At which biaxial strain in the (001) plane does the in-plane stress of Ba2ZrTiO6 (P4/mmm) reach -3.639 GPa, within 0.700 GPa? This is answered with rigid-ion Morse calculations in LAMMPS. The accessible settings are limited to -2, -1, +1 and +2 %, and no intermediate values can be run.

A first run at +1 % yields 3.165 GPa.
Because more stretching needs more tensile stress, a value that is too high indicates which side to search next. The choice is -2 %, giving -7.585 GPa.
A straight line through the last two runs reaches the target at about -0.9 %. The nearest available setting is -1 %, which gives -3.576 GPa.
The search is complete, since this value is within the tolerance.